## Zn2PH (P-6m2): the pressure required for a prescribed lattice parameter a

Calculations at the r2SCAN level in VASP were used to locate the pressure at which Zn2PH (P-6m2) attains a lattice parameter a of 3.9872 Å, to within 0.0050 Å. Runs can be carried out only at 0, 2, 4 and 6 GPa, with no intermediate settings.

The search starts at 2 GPa with a result of 3.9500 Å. With the current value too low, the choice of the next setting follows from the fact that pressure usually shortens the lattice parameters. Accordingly, 0 GPa is calculated next and yields 3.9875 Å. The result lies close enough to 3.9872 Å to fall within the tolerance, and no further runs are needed. Interpolated between the runs, the setting giving precisely 3.9872 Å lies at about 0.02 GPa.